## Screening crystals of four elements for a target volume per atom

We sought, among 12 crystals of four elements, a crystal with a volume per atom of 22.935 Å³ to within 0.600 Å³. Candidates were calculated one after another with PET-OMat-S using UPET.

The following table gives the known mean atomic mass of each candidate.

```
candidate	mean atomic mass (u)
Ca2MgMoO6 (I4/m)	29.64
Sr2AgAuP2 (P-6m2)	90.34
Sn6TeSe2S3 (P2/m)	91.17
ZrHfSi2O8 (P422)	37.82
AlGa2InSb4 (P1)	96.04
Ta2WCN2 (Pm)	97.63
CaCoNiSn2 (I-4m2)	79.02
Al6CoRh2Ru3 (Cmmm)	60.82
GaIn2As2N (P3m1)	77.20
YScAlN3 (P3m1)	33.81
Ca2MgCuPd (Imm2)	54.89
LiGa2CuS4 (I-42m)	42.27
```

The choice of candidates was guided by earlier results for crystals of four elements, in which a higher mean atomic mass mostly goes with a larger volume per atom. The first candidate, Sn6TeSe2S3, gives a volume per atom of 27.260 Å³. To lower the result, we selected a crystal with a lower mean atomic mass: GaIn2As2N, at 77.20 u. Its calculation yields 22.799 Å³. As this value matches the target within the tolerance, the search ends with this crystal, after two runs in total.